Which of 13 crystals that contain germanium has an effective electron mass of 0.35 mₑ, within 0.03 mₑ? To find out, we run r2SCAN calculations in VASP, one candidate per run. The table below lists the minimum direct gap of each candidate, known from earlier calculations.

| candidate | structure | minimum direct gap (eV) |
|---|---|---|
| SiGeO4 | I4_1md | 3.9 |
| Ge3Sn3N8 | Pm | 1.1 |
| Si3GeO8 | C2/m | 4.8 |
| MgGeO3 | Cm | 0.9 |
| TiGeO3 | cubic perovskite | 2.5 |
| YTaSiGeO8 | I-4m2 | 4.0 |
| Ge3SnO7 | C2 | 2.6 |
| SiGe5N8 | R-3m | 2.7 |
| Hf2GeO6 | Immm | 1.6 |
| Si5GeSn2 | P-42m | 0.5 |
| HfAl4Si2GeO14 | Cm | 4.7 |
| HfSiGe2Sn4O16 | Fmmm | 2.1 |
| Sc2GeSnO7 | Cm | 4.3 |

We can lean on earlier results here. For crystals that contain germanium, a larger minimum direct gap mostly comes with a larger effective electron mass. The search opens with HfSiGe2Sn4O16, with an effective electron mass of 0.27 mₑ. This undershoots. The search turns to TiGeO3, whose minimum direct gap is larger at 2.5 eV. The result is 0.29 mₑ. From a straight line through the last two results, we'd want a minimum direct gap around 3.7 eV. That points to SiGeO4 (3.9 eV), with a result of 0.36 mₑ. So the search is over, since this crystal is the one being looked for.